Matching the mean nearest-neighbour distance of BN (zinc blende) to a goal through the shear strain between [110] and [001]

Using SevenNet-l3i5 in SevenNet 0.13.0, we look for the shear strain between [110] and [001] that brings the mean nearest-neighbour distance of BN (zinc blende) to 1.563 Å, with a tolerance of 0.001 Å. The available settings are limited to 0, +0.75, +1.5 and +2.25 %.

At +2.25 %, the first calculation yields 1.549 Å. The first run already used a setting at one end of the range, and its result came out too low. That leaves only the settings on one side, so the next run uses +1.5 %, which gives 1.554 Å. A linear estimate from the last two runs points to about +0.15 %. The nearest setting we can use is 0 %, and it gives 1.567 Å. Drawing a straight line through the last two results, we expect the target near +0.46 %. We take the closest available setting, +0.75 %, and get 1.560 Å. The search ends without a match. The target of 1.563 Å falls between the results of the neighbouring settings 0 % and +0.75 %, yet both miss it by more than the tolerance. Of the two, +0.75 % comes closest with 1.560 Å. Drawing a straight line between them puts the target at about +0.43 %.